# Screening crystals that contain aluminium for a given minimum direct gap

Which of 11 crystals that contain aluminium has a minimum direct gap of 0.415 eV, within 0.100 eV? We calculate the minimum direct gap one candidate at a time with PBE in CP2K.

Earlier calculations give the volume per atom of each candidate:

```json
[
  {"candidate": "Al3GaS6 (R3)", "volume per atom (Å³)": 17.878},
  {"candidate": "AlPb2SbO6 (P4/mmm)", "volume per atom (Å³)": 12.855},
  {"candidate": "Al2Au2TeSe3 (C2)", "volume per atom (Å³)": 26.391},
  {"candidate": "SrZrAl2O6 (P4/mmm)", "volume per atom (Å³)": 10.329},
  {"candidate": "La2Al3BiO9 (Cmmm)", "volume per atom (Å³)": 11.101},
  {"candidate": "Al4AsP3 (P-43m)", "volume per atom (Å³)": 21.555},
  {"candidate": "Lu2ScAlO6 (P-6m2)", "volume per atom (Å³)": 12.516},
  {"candidate": "ScAlAsP (Pmm2)", "volume per atom (Å³)": 24.819},
  {"candidate": "AlGa2As3 (P3m1)", "volume per atom (Å³)": 23.820},
  {"candidate": "Sc2AlInN4 (R-3m)", "volume per atom (Å³)": 11.170},
  {"candidate": "Al2GaSb2As (I-4m2)", "volume per atom (Å³)": 27.949}
]
```

Among crystals that contain aluminium, a larger volume per atom has mostly gone with a smaller minimum direct gap in earlier results, and the search uses this as a guide.

The first candidate is Al2Au2TeSe3, and its minimum direct gap comes out as 0.912 eV. This is too high, so the next candidate has a larger volume per atom: Al2GaSb2As, with 27.949 Å³. It gives 0.318 eV. This crystal falls within the tolerance and is therefore the match. The search took two runs.